# Finding the biaxial strain in its plane at which C (single layer) reaches a target mean nearest-neighbour distance

At which biaxial strain in its plane does the mean nearest-neighbour distance of C (single layer) reach 1.441 Å, within 0.003 Å? This section answers the question with TPSS calculations in VASP. Calculations are available only at 0, +1.2, +2.4 and +4.8 %.

At 0 %, the starting point, the value is 1.423 Å. So far the value is too low. It is known that stretching a crystal usually moves its atoms apart. The next run accordingly used +1.2 % and obtained 1.440 Å. This meets the target 1.441 Å within the tolerance, and no further run is needed.